Using VASP with TM, we searched for the biaxial strain in the (001) plane that brought the in-plane stress of CdO (rock salt) to -1.9 GPa, within a tolerance of 0.4 GPa. Only the settings -1.6, -0.8, +0.8 and +1.6 % were available for the calculations.

At +0.8 %, the initial run resulted in 1.8 GPa. Because more stretching needs more tensile stress and the last result was too high, the search proceeded to -0.8 %. This run gave -2.1 GPa. This value fell within the tolerance, so the search was concluded after two runs.